### Adjusting the biaxial strain in the (001) plane until Hf2TiGeO8 (Cm) has the wanted minimum direct gap

I search for the biaxial strain in the (001) plane that gives Hf2TiGeO8 (Cm) a minimum direct gap of 3.017 eV, within 0.007 eV. The runs use optB88-vdW in SIESTA 5.4.2. The structures come from an earlier relaxation with r2SCAN, not with the method used here. The available runs cover -0.5, 0, +0.5 and +1 %, with nothing in between.

My first run is at +0.5 %. It gives 3.005 eV.

The value lies below the target. To find the direction, I add a run at −0.5 %, which gives 3.072 eV.

The target sits between what −0.5 % and +0.5 % give. I run 0 %, between them, which gives 3.038 eV.

Although 3.017 eV falls between the results for the neighbouring settings 0 % and +0.5 %, neither of them comes within the tolerance, so the search ends without a match. Of the two, +0.5 % comes closest with 3.005 eV, and interpolating linearly between them puts the target near +0.32 %.